## Going through films with (001) faces that contain oxygen for one with the wanted work function

This search goes through 9 films with (001) faces that contain oxygen looking for a work function of 3.00 eV (tolerance 0.07 eV). Each candidate is calculated on its own, using PBEsol in SIESTA 5.4.2. Earlier calculations give the mean nearest-neighbour distance for all candidates, collected in this table.

```
candidate      crystal structure                     film  mean nearest-neighbour distance (Å)
Sr2CrO4(001)              I4/mmm                    6.4 Å                                2.109
MoO2(001)               P4_2/mnm                    4.8 Å                                1.869
Sr2CuO4(001)              I4/mmm                   12.2 Å                                2.093
CrFeNiO3(001)                  –  13 Å, Cr at the surface                                2.078
CsO2(001)                 I4/mmm                   17.9 Å                                1.858
Fe2NiO3(001)                   –  13 Å, Fe at the surface                                2.058
SrNiO2(001)                 Cmcm                    5.6 Å                                2.015
Sr2CuO3(001)                Immm                   12.5 Å                                2.132
FeNiCuO3(001)                  –  13 Å, Cu at the surface                                2.024
```

Earlier results for films with (001) faces that contain oxygen show that those with a larger mean nearest-neighbour distance mostly have a smaller work function, which helps pick the next candidate.

1. CsO2(001) goes first and gives 3.94 eV.
2. Too high, so we chose SrNiO2(001), with a larger mean nearest-neighbour distance of 2.015 Å. It gives 3.03 eV.

That settles it: this is the crystal we were looking for.